Candidates: 8 crystals of two elements. Target density: 2.3 g/cm³, within 0.2 g/cm³. Method: PBE+D3 in GPAW, one candidate at a time.

For every candidate, the mean atomic mass is already known:

| candidate | structure | mean atomic mass (u) |
|---|---|---|
| AlP | zinc blende | 29 |
| CdAg | CsCl type | 110 |
| AlSb | zinc blende | 74 |
| BiSb | R3m | 165 |
| CdS | NiAs type | 72 |
| AlAs | zinc blende | 51 |
| MgCu2 | cubic Laves | 50 |
| AlP | wurtzite | 29 |

Earlier results cover crystals of two elements. In these, the density is mostly higher where the mean atomic mass is higher. The search uses this as a guide.

1. The first candidate is AlAs. Its density comes out at 3.7 g/cm³.
2. Too high. AlP (zinc blende), with a lower mean atomic mass of 29 u, comes next. It yields 2.3 g/cm³.

This is the crystal sought. The search ends.